Determining the pressure that yields a target density in GaSb (zinc blende)

For GaSb (zinc blende), the pressure is to be found at which the density equals 5.77 g/cm³ within 0.01 g/cm³. To this end, a series of calculations is performed in VASP with PBEsol. Runs were possible at 0, 0.5, 1 and 2 GPa only, and the discussion below is confined to these settings.

The search begins at 0 GPa, where the result is 5.57 g/cm³.

At 0.5 GPa, the calculation gives 5.63 g/cm³. This setting was selected because the preceding value was too low and because pressure raises the density.

From the last two runs, a linear estimate gives about 1.67 GPa. Of the available settings, 2 GPa lies closest, and it yields 5.77 g/cm³.

The result agrees with the target of 5.77 g/cm³ to within the tolerance, so no further runs are required.